Our target is an electron affinity of 1.238 eV for MgO (rock salt), with a tolerance of 0.007 eV. The quantity to vary is the thickness of a film with (001) faces. Calculations are done with HSE06@PBE in GPAW. Before these calculations, all structures had been relaxed with LDA. Runs are possible only at the settings 6.2, 8.3, 10.4 and 12.5 Å.

At 6.2 Å, the calculation gives 1.369 eV.

The first setting lies at the end of the range. Its value is too high. So the search continues on the one side that is left, with 8.3 Å. This gives 1.281 eV.

We are closer, but still short of the target. We push on to 10.4 Å and get 1.238 eV.

This is within the tolerance. The search ends here.

The next table summarizes the runs described so far. They are listed in the order in which they were carried out.

```
thickness (Å)  electron affinity (eV)
6.2                             1.369
8.3                             1.281
10.4                            1.238
```